Target: a density of 9.23 g/cm³, give or take 0.30 g/cm³. Candidates: 14 crystals of space group P3m1 that contain carbon. Method: MACE-MPA-0 in MACE, one crystal per run.

The table lists the known mean atomic mass of each candidate.

| candidate | mean atomic mass (u) |
|---|---|
| Si7GeC8 | 23 |
| Si4GeC | 33 |
| HfV2SiC2 | 55 |
| Ge7Sn2C3 | 65 |
| TaSi3C4 | 39 |
| Si12SnC3 | 31 |
| NbGaGeC | 62 |
| ZrCrCN | 42 |
| Ta3W3C4 | 114 |
| Si6GeSn2C7 | 35 |
| TaMoCN | 76 |
| Hf2Mo2CN3 | 75 |
| Zr3Ta2CrC6 | 63 |
| HfSi3Ge2C2 | 54 |

Among crystals of space group P3m1 that contain carbon, a higher mean atomic mass has mostly gone with a higher density in earlier results, so the search uses that.

TaMoCN first. Its density is 11.63 g/cm³.

Too high. So next a crystal with a lower mean atomic mass: Zr3Ta2CrC6, whose mean atomic mass is 63 u. It gives 9.04 g/cm³.

That fits, so the search stops with this crystal after two runs.